Which of 15 crystals that contain zirconium comes to an effective electron mass of 0.44 mₑ, within 0.04 mₑ, is found by calculating the candidates one after another with LDA in GPAW. The crystal structures used here had been relaxed beforehand with a different method, r2SCAN. The table below gives the minimum direct gap for each candidate, taken from earlier calculations.

| candidate | minimum direct gap (eV) |
|---|---|
| ZrSi2GeO8 (Cm) | 4.21 |
| SrZrAl2O6 (I-42m) | 2.77 |
| ZrSiC2 (R3m) | 0.97 |
| ZrSnO4 (C2) | 2.59 |
| ZrSi4C5 (P3m1) | 1.00 |
| BaZrAl2O6 (I-42m) | 2.94 |
| ZrGeO4 (P4/nbm) | 3.54 |
| ZrSi2GeO8 (P-1) | 2.47 |
| Li2ZrTeO6 (R3) | 3.40 |
| ZrSi5C6 (P3m1) | 0.96 |
| Ba2ZrSnO6 (P4/mmm) | 2.51 |
| ZrTiPb2O6 (P4/mmm) | 2.16 |
| Zr3Si5C8 (P-4) | 0.32 |
| ZrAl2PbO6 (I-42m) | 2.81 |
| ZrBN2Cl (I-4m2) | 2.75 |

Earlier results for crystals that contain zirconium show that those with a larger minimum direct gap mostly have a larger effective electron mass as well. This trend guides the choice among the candidates. First in line is ZrSi5C6, with a result of 0.83 mₑ. This is too high, so the next candidate should have a smaller minimum direct gap: Zr3Si5C8, with 0.32 eV. It gives 0.44 mₑ. This is close enough to the target of 0.44 mₑ, so this crystal is the one the search was looking for, found after two runs.